**Films that contain oxygen: screening by work function**

The work function of 14 films that contain oxygen is calculated one candidate at a time, with r2SCAN in the unnamed code, until one comes within 0.1 eV of 5.3 eV. The mean nearest-neighbour distance of each candidate, known from earlier calculations, is listed in the following table.

| candidate | crystal structure | film | mean nearest-neighbour distance (Å) |
|---|---|---|---|
| YWO4(010) | Cmmm | 13.8 Å | 1.9976 |
| Ti4CO(110) | I4_1md | 9.9 Å | 2.0669 |
| Mg2Sc6O(111) | Fm-3m | 15.6 Å | 2.4367 |
| Ti3S2O(10-10) | – | 8 Å, O at the surface | 2.2914 |
| Zr13Ti2O10(10-11) | – | 12 Å, Ti at the surface | 2.1683 |
| MgZnO2(100) | Cmmm | 7.9 Å | 1.8930 |
| IrO2(110) | Pa-3 | 8.6 Å | 1.9451 |
| NaCr2Ag3O4(10-10) | – | 10 Å, Na at the surface | 2.0350 |
| ZrHf3O8(100) | Cmmm | 3.4 Å | 2.0427 |
| Co3Pd2PtSO5(100) | – | 13 Å, S at the surface | 1.9257 |
| Ba2YCu3O6(101) | P4/mmm | 3.7 Å | 2.0009 |
| Sr2CrO4(001) | I4/mmm | 6.3 Å | 2.1136 |
| CaRuO3(100) | Pnma | 8.3 Å | 2.0045 |
| TiIr2WO8(010) | Immm | 9.7 Å | 1.9220 |

Previous results for films that contain oxygen show mean nearest-neighbour distance and work function varying in opposite directions in most cases, those with a larger mean nearest-neighbour distance having a smaller work function. This was used to direct the search.

The first calculation, for Zr13Ti2O10(10-11), yields a work function of 2.9 eV. Since the result is too low, MgZnO2(100) is chosen next for its smaller mean nearest-neighbour distance of 1.8930 Å. Its calculated value is 6.1 eV. From the last two results, a linear estimate gives a mean nearest-neighbour distance of roughly 1.9618 Å. The nearest remaining candidate, IrO2(110), has 1.9451 Å and gives 5.3 eV. This crystal is therefore the one sought.